# Looking for the right density among crystals that contain scandium

Here we search for a density of 6.853 g/cm³, within 0.200 g/cm³, among 11 crystals that contain scandium. Candidates are calculated one at a time with PBE in Quantum ESPRESSO.

The table below lists the mean atomic mass of each candidate, which is already known.

```
candidate          mean atomic mass (u)
ScTaPb2O6 (Fm-3m)                  73.6
LuScN2 (P4/mmm)                    62.0
ScNbSi2O8 (I-4m2)                  26.8
Sc5AlN6 (P31m)                     28.0
ScAlIn2N4 (Cm)                     44.7
NaScF4 (R-3m)                      24.0
LaSc2BiO6 (P3m1)                   53.4
LuScO3 (C2/m)                      53.6
Sc4Zr2TiO12 (R-3)                  31.7
ScN (P6_3/mmc)                     29.5
Sc2Al3InN6 (C2/m)                  30.8
```

Earlier results for crystals that contain scandium show that those with a higher mean atomic mass mostly have a higher density. We use this to guide the choice. We start with ScN. Its density is 3.623 g/cm³. The value is too low, so we choose LaSc2BiO6, which has a higher mean atomic mass of 53.4 u. The calculation gives 6.324 g/cm³. Drawing a straight line through the last two points, we expect the target at a mean atomic mass of about 58.1 u. We pick LuScN2, whose mean atomic mass of 62.0 u is nearest, and get 8.302 g/cm³. A linear estimate gives a mean atomic mass of about 55.7 u for the target. The nearest remaining candidate is LuScO3 (53.6 u), which gives 7.258 g/cm³. The search ends here without a hit. The rule that guided it, combined with what we computed, points to a mean atomic mass somewhere from 53.4 u to 53.6 u. There is no untried candidate in that interval, so we stop. For the record, the closest result was the one for LuScO3, at 7.258 g/cm³.